### Determination of the pressure at which GeSn (wurtzite) attains a specified volume per atom

The question considered is which pressure brings the volume per atom of GeSn (wurtzite) to 28.33 Å³, with a tolerance of 0.05 Å³. It is answered by PBEsol calculations in Quantum ESPRESSO. Results exist for the settings 0, 0.5, 1 and 1.5 GPa only. Intermediate settings were not computed.

A first calculation at 0 GPa gives 28.44 Å³.

As pressure lowers the volume per atom, and the value obtained so far was too high, the search continued with 1 GPa. The result was 27.93 Å³.

As 0 GPa and 1 GPa give values on either side of the target, the next run is at 0.5 GPa, with a result of 28.18 Å³.

For this entry no available setting is accepted. The target, 28.33 Å³, falls between the results at 0 GPa and 0.5 GPa, two neighbouring settings, and neither is within the tolerance. The closest value, 28.44 Å³, comes from 0 GPa. On a straight line between the two results the target corresponds to about 0.21 GPa.